The question is which share of In replaced by Ga gives InN (zinc blende) a Poisson's ratio of 0.279, within 0.003. It was answered by calculations with r2SCAN in the unnamed plane-wave code. Bear in mind that we can only look at 0, 25, 50, 75 and 100 %, since those are the settings for which runs can be done here.

The search begins at 100 %, which gives 0.260. The first run sat at one end of the available settings and its value came out too low. That leaves only the settings on one side, so the next run uses 50 %, which gives 0.297. A straight line through the last two runs reaches the target at about 74 %. The nearest available setting is 75 %, which gives 0.281. That meets the target within the tolerance, which ends the search after three runs.